We look for a crystal among 11 crystals of four elements whose reflectance at 589 nm is 18.20 %, within 1.00 %. The reflectance at 589 nm is calculated with PBEsol, using GPAW 26.7.0, for one candidate after the other. The table below collects the band gap of the candidates, taken from earlier calculations.

| candidate | band gap (eV) |
|---|---|
| LaTaSn2O6 (Fm-3m) | 1.17 |
| Lu5YAl2N2 (I4/mmm) | 0.00 |
| Cd2Cu2AsP (P-6m2) | 0.00 |
| In3SbAsP (Pm) | 0.00 |
| Li4AlGaRh2 (P-4m2) | 0.00 |
| AlAg2BS4 (I-4) | 2.00 |
| CuTeCN (P6_3mc) | 1.38 |
| TaRuPb2O6 (P4/mmm) | 0.00 |
| Mg3ZnSe2S2 (Cmm2) | 2.29 |
| TaFePb2O6 (P4/mmm) | 0.00 |
| Zr2TiTaN2 (Amm2) | 0.00 |

We can narrow the search with a trend seen in earlier results for crystals of four elements: those with a larger band gap mostly have a lower reflectance at 589 nm.

For Cd2Cu2AsP, the first candidate, the calculated reflectance at 589 nm is 57.43 %. That is too high. Moving to a larger band gap, we take AlAg2BS4, whose band gap is 2.00 eV. Its result is 25.25 %. The value lies above the target. We therefore choose a crystal with a larger band gap, namely Mg3ZnSe2S2 (2.29 eV), which gives 18.55 %. With a result this close to 18.20 %, this crystal is the answer, found after three runs.